The goal is a mean nearest-neighbour distance of 2.246 Å for Ba2ZrSnO6 (P4/mmm), within 0.003 Å. We vary the pressure and calculate each setting with PBE in VASP. The workflow accepts only 0, 3, 6 and 12 GPa as settings, so the answer has to come from this list.

We start at 0 GPa and get 2.275 Å. The current value is too high. Physics tells us that pressure usually brings the atoms closer together. On that basis we pick 6 GPa next and get 2.245 Å.

That is within the tolerance, so no further runs are needed. Exactly 2.246 Å would come at about 5.80 GPa, by interpolation between the runs.